**Setting the band gap of Ba2TiSnO6 (Amm2) through the biaxial strain in the (001) plane**

At which biaxial strain in the (001) plane does the band gap of Ba2TiSnO6 (Amm2) reach 2.12 eV, within 0.02 eV? We answer this with PBE calculations in GPAW 26.7.0. The crystal structures were relaxed beforehand with PBEsol. Runs are possible only at -1, -0.5, 0, +0.5 and +1 %.

At 0 %, the first run gives 2.28 eV. The value is too high, and the direction is not yet known. A run at +1 % gives 2.11 eV. This lies within the tolerance. The search stops here, after two runs. For exactly 2.12 eV, interpolation between runs gives a setting of about +0.941 %.